At which strain along [0001] under uniaxial stress does the uniaxial stress of WMoTe2S2 (P-6m2) reach 0.487 GPa, within 0.100 GPa? We answer this with PET-OMAD-S+D3(BJ) calculations in UPET. Runs can be performed at -1, -0.5, +0.5 and +1 %, but not at any intermediate setting.

Our first run is at +1 % and gives 0.938 GPa.
Because more stretching needs more tensile stress, a value that is too high points toward −0.5 %. That run gives −0.527 GPa.
Fitting a straight line to the last two runs gives about +0.54 %. Running at +0.5 %, the nearest setting, yields 0.507 GPa.
This meets the target: at +0.5 %, the result is 0.507 GPa, after three runs.